Our aim is a lattice parameter a of 2.897 Å for HfMoN2 (P-6m2), within 0.002 Å. The setting to vary is the pressure, and each run is a PBEsol calculation in VASP. Runs can be done at 0, 5, 10 and 15 GPa, but not at any setting in between or beyond.

We start at 0 GPa and get 2.927 Å. The value we have is too high, and we know that pressure usually shortens the lattice parameters. That points us to 5 GPa. This run gives 2.911 Å.

A linear estimate from the last two runs points to about 9.4 GPa. We use 10 GPa, the nearest setting we can run, and obtain 2.896 Å. That falls close enough to 2.897 Å, and the search is done.